Target: a lattice parameter a of 5.67 Å for ZrSnPb2O6 (R3m), within 0.01 Å. Variable: pressure. Method: LDA in GPAW. Only the settings 0, 2.5, 5 and 7.5 GPa are accessible to the calculations.

Starting point: 0 GPa, with a result of 5.75 Å. With the result too high, the search turns to the side indicated by physics: pressure usually shortens the lattice parameters. Accordingly, 2.5 GPa is run next and returns 5.72 Å. A straight line through the last two runs reaches the target at about 6.7 GPa. The nearest available setting is 7.5 GPa, which gives 5.67 Å. This is within the tolerance of the target, and the search stops after three runs.